**Target band gap of SiO2 (P6_3/mmc): scan over share of Si replaced by Sn**

The task was to find the share of Si replaced by Sn at which the band gap of SiO2 (P6_3/mmc) reached 5.49 eV, within 0.20 eV. This was answered with calculations using PBEsol in VASP. Only the settings 0, 25, 50, 75 and 100 % were accessible to the calculations.

At 75 %, the first calculation gave 1.88 eV. This came out too low, but one run alone did not show the direction, so a second run followed at 25 %, giving 3.21 eV.

The change was in the right direction but too small, so we went on to 0 % and obtained 5.47 eV. The value fell within the tolerance around the target of 5.49 eV, which ended the search.